Screening crystals that contain silicon for bulk modulus

Among 11 crystals that contain silicon, the one sought has a bulk modulus of 175 GPa, allowing 6 GPa. Its bulk modulus is obtained candidate by candidate with PBE in the unnamed code. The table lists the volume per atom for each candidate, known from earlier calculations.

```
candidate          volume per atom (Å³)
Ru2SiGe (P2_1)                   13.961
SiGe (rock salt)                 17.953
Si2Pb (P3m1)                     27.029
SiO2 (P3_221)                    13.344
TiTaSi2 (Pmmm)                   15.274
CoSi (P2_13)                     10.872
NbSi2 (P6_222)                   14.739
ZnSiO3 (R-3)                      9.323
MoSiC2 (P3m1)                    11.733
ZrHf3Si4S4 (I4mm)                16.870
Si2Ge2SnC (P3m1)                 20.096
```

Among crystals that contain silicon, a larger volume per atom has mostly gone with a lower bulk modulus in earlier results, and the search uses this to choose.

The first candidate is Si2Ge2SnC, with a bulk modulus of 66 GPa. The value is below the target. A candidate with a smaller volume per atom, MoSiC2 at 11.733 Å³, gives 212 GPa. On a straight line through the previous two results, the target falls at a volume per atom of about 13.852 Å³. Next is Ru2SiGe (13.961 Å³), giving 187 GPa. A straight line through the last two results puts the target at a volume per atom of about 15.030 Å³. Of the remaining candidates, TiTaSi2 comes nearest (15.274 Å³) and gives 154 GPa. From a linear estimate the target lies near a volume per atom of 14.438 Å³. Among the candidates left, NbSi2 at 14.739 Å³ is closest. It returns 175 GPa. This is the crystal the search was looking for, found after five runs.